Finding the pressure at which Cu (fcc) has a desired lattice parameter a

This study addressed the pressure required for a lattice parameter a of 3.5692 Å in Cu (fcc), within 0.0030 Å. The lattice parameter a was calculated with rSCAN using GPAW. Only the settings 0, 2.5, 5, 7.5 and 10 GPa were available for the calculations.

The search began at 7.5 GPa, which gave 3.5363 Å.
The value obtained so far was too low. Since pressure usually shortens the lattice parameters, the search moved to 5 GPa, which gave 3.5519 Å.
A linear estimate based on the last two runs gave about 2.2 GPa, and the next calculation was made at the nearest setting, 2.5 GPa. It gave 3.5686 Å.
The search concluded at 2.5 GPa, where the result of 3.5686 Å met the target, after three runs.